Searching crystals of space group P4_2/nmc for a wanted band gap

Here is the question. Which of these 10 crystals of space group P4_2/nmc has a band gap of 0.9 eV, within 0.1 eV? We calculate the band gap one candidate at a time, with PBE in GPAW.

For each candidate, the mean atomic mass is already known. Here it is:

| candidate | mean atomic mass (u) |
|---|---|
| ZrSe2 | 83.1 |
| Zn3P2 | 51.6 |
| TiO2 | 26.6 |
| TiSe2 | 68.6 |
| ZrO2 | 41.1 |
| SnO2 | 50.2 |
| HfS2 | 80.9 |
| GaInBi2 | 150.6 |
| HfSe2 | 112.1 |
| ZrS2 | 51.8 |

Earlier results give us a hint for crystals of space group P4_2/nmc. Those with a higher mean atomic mass mostly have a smaller band gap. We let this guide the choice.

First up is GaInBi2, which gives 0.0 eV. The result is too low, so the next mean atomic mass should be lower. HfSe2 has 112.1 u. It gives 0.1 eV. We fell short. So we pick ZrSe2, which has a lower mean atomic mass of 83.1 u. The result is 0.5 eV. Use the last two results for a linear estimate. It gives a mean atomic mass near 54.1 u. The best match left is ZrS2, at 51.8 u, which gives 0.8 eV. This meets 0.9 eV within the tolerance. So the search has found its crystal.